This search covers 12 films with (110) faces. The target is a work function of 3.45 eV, with a tolerance of 0.06 eV, and I calculate the candidates singly with PBEsol in VASP.

Here are the known values of the mean nearest-neighbour distance for the candidates, taken from earlier calculations.

```
candidate,crystal structure,film,mean nearest-neighbour distance (Å)
Al2CoRu(110),P4/mmm,8.2 Å,2.465
PtRh(110),P4/mmm,7.7 Å,2.672
YZnPt(110),I4mm,9.9 Å,2.713
WMoSi3Ge(110),P4mm,6.8 Å,2.531
Y2Nb2AgPd(110),–,"9 Å, Ag at the surface",2.760
In5As3N2(110),–,"11 Å, N at the surface",2.371
VRuSi(110),half-Heusler,8.0 Å,2.380
La2ScAg3(110),–,"7 Å, La at the surface",2.889
LiPb(110),CsCl type,5.0 Å,3.019
FePd(110),P4/mmm,5.7 Å,2.591
MgCuSn(110),half-Heusler,10.9 Å,2.631
LiSc2Pt(110),Heusler,6.9 Å,2.769
```

To choose the next candidate, I relied on earlier results for films with (110) faces: in these, a larger mean nearest-neighbour distance mostly comes with a smaller work function.

1. The first candidate is La2ScAg3(110), with a work function of 2.74 eV.
2. The value is too low. So the next pick is YZnPt(110), whose mean nearest-neighbour distance is smaller, at 2.713 Å. It gives 3.59 eV.
3. Drawing a straight line through the two latest results suggests a mean nearest-neighbour distance of roughly 2.742 Å. The closest remaining crystal is Y2Nb2AgPd(110), at 2.760 Å, which yields 3.45 eV.

I therefore ended the search here, since this is the crystal I set out to find.